### Searching crystals that contain sulfur for a chosen band gap

We have 12 crystals that contain sulfur and want one with a band gap of 1.647 eV, within 0.200 eV. The band gap is calculated for one candidate at a time, with GLLB-SC using GPAW. Before these calculations, the structures had been relaxed with another method, PBEsol.

Each candidate's mean atomic mass is known in advance. The values are as follows.

```
candidate          mean atomic mass (u)
CdS (NiAs type)                      72
Pb6Te2SeS3 (C2/m)                   139
Sr2MgB2S6 (C2/m)                     38
CsCSN (Pnma)                         48
Cd4Pb2SeS5 (P3m1)                    92
CdSO4 (I-4)                          35
Sr2SeSO2 (Cc)                        53
Mg3CdSe3S (R3m)                      57
Mg2Cd4SeS5 (P3m1)                    61
HfSO (P2_13)                         76
Zn4TeS3 (P-43m)                      61
Zn3TeS2 (R3)                         65
```

In earlier results for crystals that contain sulfur, the mean atomic mass and the band gap have mostly moved in opposite directions, so that a higher mean atomic mass usually means a smaller band gap. We follow this pattern when choosing the next candidate.

For the first candidate, Mg2Cd4SeS5, the band gap is 2.198 eV. This is too high, so a crystal with a higher mean atomic mass comes next: Zn3TeS2, with 65 u. It gives 2.014 eV. Too high. CdS, with a higher mean atomic mass of 72 u, comes next. It yields 1.760 eV. Since the result lies within the tolerance of the target, this is the crystal we were searching for.